A search was made for the pressure at which the mean nearest-neighbour distance of GaIn3Sb2P2 (Cmm2) equals 2.5398 Å to within 0.0030 Å, using PET-OMAD-S as implemented in UPET. Only the settings 0, 1, 2, 3 and 4 GPa can be examined, as the runs are restricted to these values.

The search begins at 1 GPa, where the value is 2.5232 Å.

It is known that pressure usually brings the atoms closer together. As the result so far was too low, the search continued with 0 GPa, yielding 2.5393 Å.

This is close enough to the target of 2.5398 Å, and the search ended after two runs.